The task is to find which of 14 films with (010) faces that contain tellurium has an ionisation energy of 4.78 eV, within 0.04 eV. The ionisation energy is calculated one candidate at a time with HSE06 in VASP 6.6.1. Before these calculations, the structures were relaxed with r2SCAN, which is a different method from the one used for the values here. Previous calculations provide the band gap of all candidates, as follows:

| candidate | crystal structure | film | band gap (eV) |
|---|---|---|---|
| Sn3Te2Se(010) | C2/m | 13.1 Å | 0.90 |
| GaInTeS2(010) | Imm2 | 15.0 Å | 2.70 |
| Sc2Ge2Te4Se(010) | Cm | 11.5 Å | 1.78 |
| PbTe(010) | NiAs type | 15.5 Å | 0.83 |
| ZnHg2Te3(010) | Imm2 | 6.9 Å | 1.71 |
| Ge2Sb2Te5(010) | Cm | 9.0 Å | 0.17 |
| Ge2TeSe(010) | Cm | 10.1 Å | 1.17 |
| Sc2GeTe3Se(010) | Imm2 | 5.8 Å | 1.15 |
| Sn2Te5(010) | C2/m | 10.7 Å | 0.86 |
| Zn2CdHg3Te6(010) | Cm | 20.1 Å | 1.29 |
| Zn5Te4Se(010) | Cm | 8.5 Å | 2.75 |
| Pb3TeSe2(010) | C2/c | 19.8 Å | 0.83 |
| GeSnSb2Te5(010) | Cm | 6.2 Å | 1.15 |
| ZnCd2Hg3Te3S3(010) | Cm | 13.0 Å | 1.32 |

Among films with (010) faces that contain tellurium, a larger band gap has mostly gone with a higher ionisation energy in earlier results. I used that to guide the choice.

1. Starting with GaInTeS2(010), the calculated ionisation energy is 5.73 eV.
2. That is too high, so the next candidate should have a smaller band gap: Sn2Te5(010), with a band gap of 0.86 eV. It gives 4.79 eV.

This crystal is the answer, since its result is within the tolerance of the target.